This search looks for the biaxial strain in the (0001) plane giving GeSn (R-3m) a Fermi velocity of 5.2 ×10⁵ m/s, with a tolerance of 0.1 ×10⁵ m/s. Each run is a revTPSS calculation in VASP. We can run at 0, +1, +2 and +3 % and at no other settings.

Starting at +3 %, the result is 4.8 ×10⁵ m/s. Value too low on the first run, at the limit of the range. With only one side left to try, +1 % is the obvious next step. It returns 5.2 ×10⁵ m/s. Inside the tolerance, so no further runs are needed. Two runs in all.